For La2SO2 (P-3m1), the aim is to find the biaxial strain in the (0001) plane at which the density becomes 5.78 g/cm³, within 0.01 g/cm³. This was done with LDA, using CP2K. Keep in mind that we can run it at 0, +1.5, +3 and +4.5 %, and at no other setting.

I started at 0 %, which gave 5.97 g/cm³.

The value so far is too high. Since stretching a crystal usually lowers its density, the next setting belongs on the side that corrects this, so I tried +3 %, which gives 5.78 g/cm³.

This result is close enough to 5.78 g/cm³, so no further runs are needed. The search took two runs in total.